Which of 9 crystals of space group F222 has a Young's modulus of 29.5 GPa, within 7.0 GPa? Each candidate is calculated in turn. The calculations use SevenNet-l3i5 in SevenNet 0.13.0.

Earlier calculations give the mean nearest-neighbour distance of each candidate. The table lists them.

| candidate | mean nearest-neighbour distance (Å) |
|---|---|
| Cd2AuPtPb2 | 2.95 |
| TiVGe4 | 2.62 |
| Cd2NiAuPb2 | 2.89 |
| TiNbSi4 | 2.57 |
| ScTaGe4 | 2.73 |
| VSiGe | 2.52 |
| TiTaSi2Ge2 | 2.61 |
| TiVSi4 | 2.51 |
| HfTiSi4 | 2.61 |

Among crystals of space group F222, a larger mean nearest-neighbour distance mostly goes with a lower Young's modulus. Earlier results show this. The choice of candidate follows from it.

The search starts with TiTaSi2Ge2. The result is 200.3 GPa. The result is above the target. So a crystal with a larger mean nearest-neighbour distance comes next: Cd2AuPtPb2, at 2.95 Å. It yields 30.5 GPa. This crystal is the one sought. The search ends.